At which thickness of a film with (110) faces does the work function of Co (fcc) reach 3.505 eV, within 0.005 eV? We answer this with PBE calculations in GPAW. In this exercise, calculations are limited to 3.7, 6.2, 8.7 and 11.2 Å.

At 8.7 Å, the first calculation gives 3.494 eV. The result is too low, but a single run cannot tell us which way to move. A second run at 11.2 Å gives 3.506 eV. The target is reached at 11.2 Å, with 3.506 eV. In total, two runs were made.